# A worked example: screening crystals of space group I-4m2 that contain germanium by minimum direct gap

Which of these 10 crystals of space group I-4m2 that contain germanium has a minimum direct gap of 0.9 eV, to within 0.2 eV? To find out, we calculate the minimum direct gap for one candidate at a time, using r2SCAN in VASP.

Here are the candidates together with their volumes per atom, taken from earlier calculations.

```
candidate  volume per atom (Å³)
Si7Ge3                    20.85
Zr2SiGeO8                 11.39
Si4Ge                     20.57
Si2Ge                     20.89
TiGeO4                    11.03
ZrGeO4                    12.44
SiGeO4                     9.47
HfGeO4                    12.21
Sc2GeS4                   20.61
Si4GeC5                   10.66
```

When we choose among the candidates, a pattern from earlier results helps. In crystals of space group I-4m2 that contain germanium, those with a larger volume per atom mostly have a smaller minimum direct gap. The first candidate is Si4GeC5. Its minimum direct gap comes out as 1.9 eV. Since the value exceeds the target, the next candidate should have a larger volume per atom. The calculation for ZrGeO4, whose volume per atom is 12.44 Å³, gives 4.0 eV. The result for ZrGeO4 does not follow the rule of thumb and moves away from the target. So we should not rely on the volume per atom alone. The search continues. Since the value exceeds the target, the next candidate should have a larger volume per atom. The calculation for Si7Ge3, whose volume per atom is 20.85 Å³, gives 0.6 eV. The last two results define a straight line, and that line meets the target at a volume per atom of about 20.11 Å³. Of the remaining candidates, Si4Ge, with 20.57 Å³, is the best match. It gives 0.7 eV. This falls within the tolerance, so the search is complete after four runs, and this crystal is our answer.